## Tuning the density of YScTa2O8 (P2) by biaxial strain in the (001) plane

We search for the biaxial strain in the (001) plane that brings the density of YScTa2O8 (P2) to 7.349 g/cm³. The tolerance is 0.020 g/cm³. All runs use AM05 in SIESTA. We can run at -1.6, -0.8, 0, +0.8 and +1.6 %. No other settings are possible.

A run at −0.8 % comes first. It gives 7.263 g/cm³. The value so far is too low. We know that stretching a crystal usually lowers its density. This points to −1.6 % as the next setting. It gives 7.348 g/cm³. This falls within the tolerance of the target value, 7.349 g/cm³. The search ends after two runs.